### La2Zr2O7 (Fd-3m): matching a target formation energy by adjusting the share of Zr replaced by Hf

Using the unnamed code with r2SCAN, we search for the share of Zr replaced by Hf at which La2Zr2O7 (Fd-3m) has a formation energy of −3.826 eV/atom, to within 0.002 eV/atom. Runs can be done at 0, 25, 50, 75 and 100 %, but not at any setting in between or beyond.

The first run, at 25 %, gives −3.816 eV/atom.

That is too high, and one run does not show which way to go, so a second run is made at 50 %. It gives −3.827 eV/atom. That is close enough to the target of −3.826 eV/atom, so the search ends after two runs.